### Young's modulus across crystals of space group Amm2 that contain silicon: progress toward a match

Using PBEsol in the unnamed code, we searched among 11 crystals of space group Amm2 that contain silicon for one whose Young's modulus is 296.2 GPa, allowing a deviation of 5.0 GPa, and calculated the candidates one by one. For each of the candidates, the formation energy is available from previous calculations, as shown below.

| candidate | formation energy (eV/atom) |
|---|---|
| W2SiGe3 | −0.1174 |
| Ti3Mo3Si4 | −0.6678 |
| WMoSiGe3 | −0.2188 |
| Ti3Nb3Si4 | −0.8143 |
| VWSi2Ge2 | −0.2927 |
| Mo2SiGe3 | −0.3146 |
| WMoSi3Ge | −0.4105 |
| Ti3W3Si4 | −0.5811 |
| SrZrSi2 | −0.4904 |
| Mo2Si3Ge | −0.4953 |
| TaWSi2Ge2 | −0.2970 |

Since earlier work on crystals of space group Amm2 that contain silicon found that a higher formation energy usually accompanies a higher Young's modulus, the candidates were chosen with this in mind. We began with Ti3W3Si4 and obtained a Young's modulus of 315.5 GPa. With the value above the target, we moved to Ti3Mo3Si4, whose formation energy of −0.6678 eV/atom is lower, and found 295.1 GPa. This is the crystal that was sought, so the search ended here after two runs.